Biaxial strain in its plane as a means of setting the band gap of ZrPtSe2S2 (single layer)

We determine the biaxial strain in its plane at which the band gap of ZrPtSe2S2 (single layer) reaches 0.932 eV to within 0.005 eV, using r2SCAN calculations in VASP. The search is restricted to the discrete settings -0.75, 0, +0.75 and +1.5 %.

An initial run at 0 % yields 0.868 eV. As the result lies below the target and the direction of change is not yet known, a second calculation is carried out at +1.5 %. It gives 0.929 eV. Agreement with 0.932 eV is thus achieved within the tolerance, concluding the search after two runs.